Problem: at which pressure does the lattice parameter c of CdHgS2 (P3m1) reach 6.675 Å, within 0.009 Å? We answer this with calculations using PBEsol in Quantum ESPRESSO 7.5. Runs are possible only at the settings 0, 2, 4 and 6 GPa.

A first calculation at 6 GPa yields 6.571 Å.

We have a value that is too low. It is known that pressure usually shortens the lattice parameters. That points the search toward 2 GPa. With 2 GPa we obtain 6.677 Å. That is close enough to 6.675 Å. No further run is needed.